Searching crystals of space group P4/nmm for a specified maximum zone-centre phonon frequency without LO shift

Among 14 crystals of space group P4/nmm, one with a maximum zone-centre phonon frequency without LO shift of 106.57 cm⁻¹ to within 20.00 cm⁻¹ is sought. Candidates are calculated one after another, using r2SCAN+rVV10 in the unnamed plane-wave code. The table below lists the volume per atom of each candidate, taken from earlier calculations.

```json
[
  {"candidate": "Pb2SeS", "volume per atom (Å³)": 27.6},
  {"candidate": "LaBiS2O", "volume per atom (Å³)": 22.7},
  {"candidate": "PbS", "volume per atom (Å³)": 25.9},
  {"candidate": "TiAg", "volume per atom (Å³)": 16.9},
  {"candidate": "NaAgSe", "volume per atom (Å³)": 21.2},
  {"candidate": "FeS", "volume per atom (Å³)": 15.8},
  {"candidate": "PbSe", "volume per atom (Å³)": 28.4},
  {"candidate": "ZnSnO2", "volume per atom (Å³)": 14.4},
  {"candidate": "PbSO", "volume per atom (Å³)": 17.3},
  {"candidate": "SnO", "volume per atom (Å³)": 17.1},
  {"candidate": "ZrGeTe", "volume per atom (Å³)": 21.6},
  {"candidate": "LaBiTe2O", "volume per atom (Å³)": 29.0},
  {"candidate": "ZnO", "volume per atom (Å³)": 13.1},
  {"candidate": "Cd2SeS", "volume per atom (Å³)": 21.3}
]
```

Earlier results show that for crystals of space group P4/nmm the maximum zone-centre phonon frequency without LO shift is mostly lower when the volume per atom is larger. The choice of candidates follows this trend.

The first calculation, for FeS, gives 423.96 cm⁻¹.

The result is too high. The next candidate therefore has a larger volume per atom: PbS, at 25.9 Å³, which gives 175.17 cm⁻¹.

This is above the target, so a crystal with a larger volume per atom is taken next: PbSe, with a volume per atom of 28.4 Å³. It gives 112.47 cm⁻¹.

The value is within the tolerance of the target, so this is the crystal that was looked for, and three runs were needed.